We determine the share of Te replaced by Se at which the lattice parameter a of ZnCd3Te4 (P-43m) reaches 6.4975 Å, within 0.0200 Å, using PBE calculations in VASP. Calculations are available only at 0, 25, 50, 75 and 100 %.

We begin at 50 %, which gives 6.2975 Å.

Since the result falls short of the target and the direction of change is not yet known, a second run follows at 0 %, yielding 6.5084 Å. The target of 6.4975 Å is thus met within the tolerance, and the search stops here.